Here are 10 crystals that contain selenium. We want one whose minimum direct gap comes to 1.991 eV, within 0.050 eV. Candidates are calculated one after another with PBEsol in FLEUR MaX-R8.1. The geometries used here were relaxed in advance with PBE.

We already know the mean atomic mass of all candidates. Here it is:

| candidate | structure | mean atomic mass (u) |
|---|---|---|
| AlGaAg2Se4 | I-4 | 78.5 |
| Pb3SeS2 | I4/mmm | 127.4 |
| Zn2SeS | P-4m2 | 60.4 |
| FeSe2 | Pnnm | 71.3 |
| Mg4CdSe5 | R3m | 60.4 |
| ZnCd2SeS2 | Imm2 | 72.2 |
| BeCd2HgSe4 | Pm | 93.8 |
| Pb4SeS3 | Pm-3m | 125.5 |
| MgZrSeC | P3m1 | 51.6 |
| ZnBeSe2 | P3m1 | 58.1 |

In earlier results for crystals that contain selenium, those with a higher mean atomic mass mostly had a smaller minimum direct gap. This rule shapes which candidate comes next.

We start with ZnCd2SeS2. The calculation gives 0.766 eV.

That is too low, so the next candidate should have a lower mean atomic mass. The choice is ZnBeSe2, whose mean atomic mass is 58.1 u. It gives 2.003 eV.

ZnBeSe2 meets the target with 2.003 eV. That took two runs.